The transverse speed of sound of crystals of two elements: a screening for a specified value

From a set of 12 crystals of two elements, a crystal with a transverse speed of sound of 2.55 km/s, within 0.05 km/s, is to be found. For this, PET-OMat-S calculations in UPET are carried out on one candidate after another.

The mean atomic mass is already known for each candidate and is listed in the following table.

| candidate | structure | mean atomic mass (u) |
|---|---|---|
| RhW | P4/mmm | 143.4 |
| LaO | rock salt | 77.5 |
| NbAg4 | I4/m | 104.9 |
| Al3Cu | P4/mmm | 36.1 |
| MgAg | CsCl type | 66.1 |
| Pt3W4 | I4mm | 188.7 |
| Ti3N | P6_322 | 39.4 |
| Ag3Mo5 | C2/m | 100.4 |
| CuIr | WC type | 127.9 |
| LiCl | rock salt | 21.2 |
| PdIr3 | Cu3Au type | 170.8 |
| GaAs | zinc blende | 72.3 |

Among crystals of two elements, earlier results indicate that a higher mean atomic mass mostly goes with a lower transverse speed of sound. The search uses this as a guide.

Beginning with CuIr, the calculation yields a transverse speed of sound of 2.26 km/s. This is below the target, so a crystal with a lower mean atomic mass is taken next. The choice is NbAg4, whose mean atomic mass is 104.9 u, and it gives 1.67 km/s. Against the expected tendency, NbAg4 takes the result further from the target. The mean atomic mass evidently does not determine the outcome alone, and the search goes on. Since the value falls short of the target, the next candidate should have a lower mean atomic mass. The calculation for Al3Cu, whose mean atomic mass is 36.1 u, gives 2.65 km/s. From the last two results, a straight line gives a mean atomic mass of about 43.1 u as the estimate for the target. The candidate closest to it among those remaining is Ti3N (39.4 u), for which the calculation gives 3.95 km/s. With Ti3N, the search moved away from the target rather than toward it, in contradiction to the rule of thumb. Evidently more than the mean atomic mass is involved. The search is carried on from here. Because the result lies above the target, the choice falls on a crystal with a higher mean atomic mass, namely Ag3Mo5 (100.4 u). The calculated value is 1.78 km/s. A straight line through the last two results puts the target at a mean atomic mass of about 78.8 u. Of the remaining candidates, LaO comes closest (77.5 u), and it gives 2.57 km/s. This crystal is therefore the one sought, and the search ends here.